## Finding the pressure at which LaTi2SbO6 (Cm) reaches a target lattice parameter c

This part of the report searches for the pressure that gives LaTi2SbO6 (Cm) a lattice parameter c of 7.65 Å, within 0.01 Å, based on calculations with AM05 in SIESTA. Only the settings 0, 4, 8 and 16 GPa were available for the runs.

I started with a run at 0 GPa, which gives 7.91 Å. Physics gives a clear hint here: pressure usually shortens the lattice parameters. With the value too high, the next setting to try was 4 GPa, and it produced 7.82 Å. According to a straight line through the last two points, the target lies at about 11.6 GPa. The nearest setting that can be used is 8 GPa, which gives 7.75 Å. A straight line through the last two runs reaches the target at about 13.7 GPa, so the next run was made at the nearest available setting, 16 GPa, which gives 7.65 Å. The run at 16 GPa gives 7.65 Å, which meets the target of 7.65 Å, so the search ends after four runs.

Every run described in this section appears in the table below, ordered from first to last.

```
pressure (GPa),c (Å)
0,7.91
4,7.82
8,7.75
16,7.65
```